## A search over the thickness of a film with (001) faces for a target band gap of MgO (rock salt)

The target is a band gap of 3.71 eV for MgO (rock salt), with a tolerance of 0.02 eV. The setting to be varied is the thickness of a film with (001) faces. All runs use PBEsol in FLEUR MaX-R8.1. Only the settings 4.2, 8.4, 12.6 and 16.8 Å can be computed. Values between them are not available.

The first run, at 12.6 Å, gives 3.79 eV. The value is above the target. The direction to move is not yet known, so we try 16.8 Å. The result is 3.83 eV. The direction was wrong. We reverse and try 8.4 Å, which yields 3.70 eV. This is within the tolerance. No further run is needed.